### The elastic constant C12 of crystals of space group P-62m and how to select by it

Using PET-OMat-S calculations in UPET, one crystal at a time, we look among 12 crystals of space group P-62m for an elastic constant C12 of 150.0 GPa, within 5.0 GPa. From earlier calculations we have the volume per atom for each candidate. These values are shown below.

```json
[
  {"candidate": "VPdSi", "volume per atom (Å³)": 14.3},
  {"candidate": "PdPtGe", "volume per atom (Å³)": 15.8},
  {"candidate": "La2Zn6Sn3", "volume per atom (Å³)": 22.4},
  {"candidate": "Hf3Co3SiGe2", "volume per atom (Å³)": 14.9},
  {"candidate": "VPtSi", "volume per atom (Å³)": 14.5},
  {"candidate": "CrGaP", "volume per atom (Å³)": 13.2},
  {"candidate": "VNiSi", "volume per atom (Å³)": 12.3},
  {"candidate": "Sc3Al3Ga2Ru", "volume per atom (Å³)": 17.8},
  {"candidate": "TaW2N3", "volume per atom (Å³)": 10.6},
  {"candidate": "K5AgSe3", "volume per atom (Å³)": 37.8},
  {"candidate": "Lu3Sc5S", "volume per atom (Å³)": 24.1},
  {"candidate": "RuMoSi", "volume per atom (Å³)": 14.1}
]
```

For crystals of space group P-62m, earlier results indicate that volume per atom and elastic constant C12 mostly run against each other. A larger volume per atom tends to mean a smaller value of elastic constant C12, and we let this steer the search.

Beginning with La2Zn6Sn3, we find 45.1 GPa.

That falls short, so we pick a candidate with a smaller volume per atom, namely TaW2N3 (10.6 Å³), which yields 207.2 GPa.

The straight line through the two latest results meets the target at a volume per atom of about 14.8 Å³. Among the remaining crystals Hf3Co3SiGe2, with 14.9 Å³, is closest, and its result is 113.4 GPa.

If the last two results are joined by a straight line, the target falls at a volume per atom of about 13.2 Å³. The remaining candidate closest to this is CrGaP, with 13.2 Å³, and we find 146.6 GPa.

With this result the search ends, since the crystal matches the target of 150.0 GPa.